**Control of mean nearest-neighbour distance in VFe (CsCl type) by thickness of a film with (110) faces**

We determine the thickness of a film with (110) faces at which the mean nearest-neighbour distance of VFe (CsCl type) reaches 2.30 Å to within 0.01 Å, using PBEsol calculations in VASP. Runs are available exclusively at 4, 8, 12 and 16.1 Å, and no intermediate settings were examined.

The first calculation, at 16.1 Å, gives 2.41 Å. The starting setting lay at the end of the available range and produced a value that was too high. Only settings on one side are thus admissible, and 8 Å, tested next, gives 2.37 Å.

The last step moved in the right direction but not far enough, so the next run is at 4 Å, further along. It gives 2.30 Å. Agreement with 2.30 Å is thus achieved within the tolerance, concluding the search after three runs.